**Strain along [100] under uniaxial stress and the density of Ga2O3 (C2/m)**

This search determines the strain along [100] under uniaxial stress that brings the density of Ga2O3 (C2/m) to 5.56 g/cm³ (tolerance 0.01 g/cm³). Each run is a PET-OMat-S calculation in UPET. Runs are available only at 0, +1.5, +3 and +4.5 %.

The search starts at 0 %, where the value is 5.66 g/cm³.

Because stretching a crystal usually lowers its density, a value that is too high calls for a move toward +3 %. That run gives 5.59 g/cm³.

A linear estimate from the last two runs puts the target near +4.3 %. The closest setting available is +4.5 %, and it yields 5.55 g/cm³.

This is within the tolerance, and the search ends.